Which strain along [100] under uniaxial stress gives Ge4TeSeS2 (Pm) a minimum direct gap of 0.78 eV, within 0.01 eV? Runs with LDA in GPAW are carried out until this is settled. The geometries entering these calculations come from an earlier relaxation with rev-vdW-DF2. Each run must use one of the following settings: -2, -1, 0, +1 and +2 %.

The run at -1 % serves as a starting point and gives 0.65 eV. The result falls short of the target. With only one run, the direction is not yet known, so 0 % is tried next, giving 0.69 eV. A straight line through the last two runs reaches the target at about +2.3 %. The nearest available setting is +2 %, which gives 0.80 eV. The target is bracketed by the runs at 0 % and +2 %. A run at +1 %, which lies between them, gives 0.74 eV. No available setting meets the tolerance. The target of 0.78 eV falls between the results for the neighbouring settings +1 % and +2 %, and the closest result is that of +2 %, namely 0.80 eV. Linear interpolation between the two places the target at about +1.7 %.